## Setting the lattice parameter b of TiRuO4 (P2_1/c) by variation of pressure

The aim is to find the pressure that brings the lattice parameter b of TiRuO4 (P2_1/c) to 4.8153 Å, within a tolerance of 0.0030 Å. The calculations are carried out with PBEsol in VASP. No settings other than 0, 2.5, 5 and 10 GPa could be computed in this series.

The first run, at 0 GPa, gave 4.8273 Å. Since the value so far is too high and pressure usually shortens the lattice parameters, the search continued with 5 GPa. This run gave 4.8014 Å. A straight line through the last two runs reaches the target at about 2.3 GPa. The nearest available setting, 2.5 GPa, gave 4.8141 Å. The result agrees with the target of 4.8153 Å within the tolerance, so no further runs are needed. The search took three runs.